Which of 8 yttrium-doped crystals that contain nitrogen has a change in volume per atom of 1.382 % within 0.300 %? To answer this, candidates were calculated one after another using PBEsol as implemented in VASP 6.6.1.

The following table lists, for each candidate, the distance to the site's neighbours established in earlier calculations.

| candidate | crystal structure | defect | mean distance to neighbours (Å) |
|---|---|---|---|
| ScTaN2 | P6_3/mmc | Y-doped, cell of 32 atoms | 2.2774 |
| Sc3GaInN5 | Cm | Y-doped, cell of 30 atoms | 2.3106 |
| Sc3Al2N5 | C2/m | Y-doped, cell of 30 atoms | 2.2855 |
| Ba2H3NO6 | P-62m | Y-doped, cell of 24 atoms | 2.5863 |
| LaTiNO2 | I2_12_12_1 | Y-doped, cell of 30 atoms | 2.3461 |
| TiN | rock salt | Y-doped, cell of 32 atoms | 2.2271 |
| SrC2S2N2 | C2/c | Y-doped, cell of 28 atoms | 2.3811 |
| Sr6GaN5 | P6_3/mcm | Y-doped, cell of 24 atoms | 2.2959 |

The choice of the next candidate draws on earlier results for yttrium-doped crystals that contain nitrogen, in which a larger distance to the site's neighbours was mostly accompanied by a smaller change in volume per atom.

The first calculation, for Y-doped TiN, yields a change in volume per atom of 3.143 %. As the result exceeds the target, we turned to Y-doped ScTaN2, whose distance to the site's neighbours is larger (2.2774 Å). The calculated value is 1.555 %. This is the crystal sought, identified after two runs.